Dependence of the volume per atom of GaP (zinc blende) on the biaxial strain in the (111) plane

To find the biaxial strain in the (111) plane for which the volume per atom of GaP (zinc blende) is 20.29 Å³ (within 0.04 Å³), I ran a series of LDA calculations in GPAW 26.7.0. Only -0.8, 0, +0.8 and +1.6 % can be used as settings.

At 0 %, the first calculation yields 20.07 Å³.

At this point the result was too low. It is known that stretching a crystal usually gives it more volume, so the next run used +1.6 % and gave 20.55 Å³.

Drawing a straight line through the two most recent results puts the target at roughly +0.73 %. The nearest setting I can use is +0.8 %. It gives 20.31 Å³.

This is within the tolerance of the target, so I stopped the search here.

The table below lists all runs described above, in the order in which I carried them out.

| strain (%) | volume per atom (Å³) |
|---|---|
| 0 | 20.07 |
| 1.6 | 20.55 |
| 0.8 | 20.31 |